One candidate at a time, LDA runs in GPAW 26.7.0 look for a crystal among 9 crystals with the Heusler structure that contain cobalt with a formation energy of -0.1926 eV/atom, within 0.0200 eV/atom.

Below, the mean atomic mass of each candidate, known in advance.

| candidate | mean atomic mass (u) |
|---|---|
| NbAlCo2 | 59.4 |
| MnGa2Co | 63.3 |
| MnCo2Si | 50.2 |
| BeGaCo2 | 49.2 |
| TiCo2Bi | 93.7 |
| MnGaCo2 | 60.6 |
| MgCo2Si | 42.6 |
| LiCo2Si | 38.2 |
| NbCo2Ag | 79.7 |

The choice is guided by earlier results for crystals with the Heusler structure that contain cobalt: a higher mean atomic mass has mostly come with a higher formation energy. First up is LiCo2Si, at -0.4974 eV/atom. The result is too low. Next comes MnGa2Co, whose mean atomic mass is higher (63.3 u). It gives -0.1305 eV/atom. A straight line through the two latest results reaches the target at a mean atomic mass of about 59.1 u. Next is NbAlCo2, the closest left at 59.4 u, giving -0.4587 eV/atom. Linear estimate: a mean atomic mass of about 62.6 u. Nearest remaining candidate MnGaCo2 (60.6 u), result -0.2008 eV/atom. This crystal fits the target, so the search stops here.